A screen of crystals that contain tellurium by entropy at 298 K

Using PBEsol in VASP 6.6.1, we calculate the entropy at 298 K of 14 crystals that contain tellurium one by one until one reaches 26.72 J/(K·mol of atoms), within 0.90 J/(K·mol of atoms).

Values of the volume per atom for all candidates, known from earlier calculations, are given here.

```json
[
  {"candidate": "La2TeS (P4/mmm)", "volume per atom (Å³)": 28.9},
  {"candidate": "ZnTe (wurtzite)", "volume per atom (Å³)": 28.0},
  {"candidate": "ZnCdTe2 (P3m1)", "volume per atom (Å³)": 31.1},
  {"candidate": "CdPb2Te3 (P-3m1)", "volume per atom (Å³)": 31.2},
  {"candidate": "HfSnTe4 (I-4)", "volume per atom (Å³)": 36.0},
  {"candidate": "Cd4Te3Se (Cm)", "volume per atom (Å³)": 32.7},
  {"candidate": "FeTe2 (Pnnm)", "volume per atom (Å³)": 20.4},
  {"candidate": "CaPbTe2 (P4/mmm)", "volume per atom (Å³)": 32.6},
  {"candidate": "MgZnTe2 (R3m)", "volume per atom (Å³)": 30.6},
  {"candidate": "La3PbTe4 (Pm-3m)", "volume per atom (Å³)": 33.1},
  {"candidate": "SrCa3Te4 (Pm-3m)", "volume per atom (Å³)": 32.6},
  {"candidate": "Zn4Te3Se (P-43m)", "volume per atom (Å³)": 26.5},
  {"candidate": "Li2AlGaTe4 (I-4)", "volume per atom (Å³)": 29.5},
  {"candidate": "BeTe (wurtzite)", "volume per atom (Å³)": 22.1}
]
```

To choose among the candidates, we use what earlier results for crystals that contain tellurium show: a larger volume per atom mostly comes with a higher entropy at 298 K.

For SrCa3Te4, the first candidate, the calculated entropy at 298 K is 42.06 J/(K·mol of atoms). That is too high, so the next candidate has a smaller volume per atom: BeTe, with 22.1 Å³. It gives 26.50 J/(K·mol of atoms). With this result the search is complete, and this is the crystal that was looked for.